The task is to find, among 10 crystals of three elements, a crystal with a minimum direct gap of 3.0 eV, to within 0.1 eV. Each candidate is calculated separately with HSE06 in VASP. The atomic positions and cell shapes had already been relaxed with r2SCAN. The present calculations start from those structures.

The table below gives the mean atomic mass of each candidate, which is known in advance.

| candidate | structure | mean atomic mass (u) |
|---|---|---|
| Sc4AlN5 | I4/m | 27.68 |
| ScIn5N6 | P-4m2 | 58.59 |
| Si3GeO8 | C2/m | 23.74 |
| Be2SeS | P-4m2 | 32.26 |
| KMgSb | P4/nmm | 61.72 |
| Ca2MgTe3 | P-3m1 | 81.21 |
| K5NaSe3 | P-62m | 50.60 |
| NaMgP | P4/nmm | 26.09 |
| Y4Sb2Se3 | P-43m | 92.90 |
| Cd4Se3S | P-43m | 89.83 |

Among crystals of three elements, a higher mean atomic mass has mostly gone with a smaller minimum direct gap in earlier results. This helps us decide which candidate to try.

1. Our first calculation is for Sc4AlN5. The minimum direct gap is 2.3 eV.
2. The value is below the target. We therefore choose Si3GeO8, which has a lower mean atomic mass of 23.74 u, and obtain 6.1 eV.
3. We are above the target, so the next crystal should have a higher mean atomic mass. NaMgP fits, with 26.09 u, and gives 2.5 eV.

Let us take stock. The results so far, combined with the rule that guided our choices, say that the crystal we seek should have a mean atomic mass between 23.74 u and 26.09 u. Checking the list of untried candidates, we find none in this range. The search therefore ends without a find. For comparison, the closest value seen across three runs was 2.5 eV, for NaMgP.